**Finding the biaxial strain in the (001) plane that gives ScN (rock salt) a target density**

The question here is at which biaxial strain in the (001) plane the density of ScN (rock salt) reaches 4.18 g/cm³, within 0.01 g/cm³. We answer it with PBEsol calculations in VASP. Runs can be done at 0, +1.5, +3 and +4.5 %, but not at any setting in between or beyond.

At +1.5 %, the first result is 4.28 g/cm³. The current result is too high. Given that stretching a crystal usually lowers its density, the setting +3 % is the sensible next step, and it yields 4.18 g/cm³. That is close enough to the target of 4.18 g/cm³, so the search ends after two runs.